The task is to find which of 12 iron-doped crystals has a change in volume per atom of -1.055 %, within 0.100 %. The change in volume per atom is calculated for one candidate at a time with PET-OMat-S in UPET. For each candidate, the distance to the site's neighbours is available from earlier work and is summarised here.

```
candidate  crystal structure                                                                 defect  mean distance to neighbours (Å)
AlGa5As5P                 Pm                                             Fe-doped, cell of 24 atoms                            2.396
V3Ir                   Pm-3n                                             Fe-doped, cell of 32 atoms                            2.627
W                        bcc                                             Fe-doped, cell of 32 atoms                            2.737
MnTe               NiAs type     Fe-doped, −3% biaxial strain in the (0001) plane, cell of 36 atoms                            2.759
AgPt3             Cu3Au type                                             Fe-doped, cell of 32 atoms                            2.766
SiSn6O8                F-43m                                             Fe-doped, cell of 60 atoms                            1.893
Mg3AlPt2               Fd-3m                                             Fe-doped, cell of 24 atoms                            2.772
KAlSiO4                 P6_3                                             Fe-doped, cell of 42 atoms                            1.859
ScAlN2                    Cm  Fe-doped, +1.5% biaxial strain in the (10-10) plane, cell of 36 atoms                            2.028
Ni                       fcc                                             Fe-doped, cell of 27 atoms                            2.474
ZrHfWMo3                 R3m                                             Fe-doped, cell of 24 atoms                            2.629
TiCo               CsCl type                                             Fe-doped, cell of 32 atoms                            2.568
```

The choice is guided by a trend seen in earlier results for iron-doped crystals: where the distance to the site's neighbours is larger, the change in volume per atom is mostly smaller. The first calculation, for Fe-doped AlGa5As5P, yielded -0.859 %. The result exceeds the target. The next candidate is therefore Fe-doped Ni, whose distance to the site's neighbours is larger at 2.474 Å. Its result was 0.266 %. For Fe-doped Ni, the result moved in the wrong direction. This shows that the distance to the site's neighbours is not all that matters. The search continues with the remaining candidates. As the value is too high, the search moved to a larger distance to the site's neighbours, choosing Fe-doped Mg3AlPt2 (2.772 Å). The calculation gave -1.091 %. The target is reached with Fe-doped Mg3AlPt2, at -1.091 %, after three runs.